The share of Cu replaced by Ag at which Mg3Cu5 (C222) reaches a set mean nearest-neighbour distance

The mean nearest-neighbour distance of Mg3Cu5 (C222) depends on the share of Cu replaced by Ag. The aim is a value of 2.751 Å, within 0.008 Å. The runs use PBEsol in Quantum ESPRESSO. Calculations are available only at 0, 40, 60, 80 and 100 %.

A first calculation at 40 % yields 2.687 Å.

The value so far is below the target. The direction of change is not yet known. A second run at 0 % gives 2.604 Å.

A linear estimate from the last two runs puts the target near 71 %. The closest setting that can be used is 80 %. The run there gives 2.747 Å.

The tolerance is met. The search took three runs in total.